## Volume per atom across crystals that contain antimony: a screening study

Using r2SCAN in the unnamed plane-wave code, candidates from 9 crystals that contain antimony are calculated one after another to find a volume per atom of 17.6 Å³, within 0.5 Å³. For every candidate, the known mean atomic mass is given in the following table.

```
candidate    structure  mean atomic mass (u)
GeSb2Te2Se2       Imm2                   104
Ti5AlSb2        I4/mcm                    64
BSb           wurtzite                    66
Ga4BSb2As3         R3m                    76
ZrZn4Sb2As2     P4/mmm                    83
Gd4BiSbO4         Pmmn                   102
AlGa2In3Sb6         Cm                   103
In5SbAs3P          R3m                    95
GaIn2SbAs2       P-3m1                    95
```

The choice draws on earlier results for crystals that contain antimony: those with a higher mean atomic mass mostly show a larger volume per atom.

1. Starting with ZrZn4Sb2As2, the calculation gives 22.5 Å³.
2. The value lies above the target, so the search turns to a lower mean atomic mass and takes BSb, at 66 u. This gives 18.0 Å³.

With this result, the crystal sought has been found.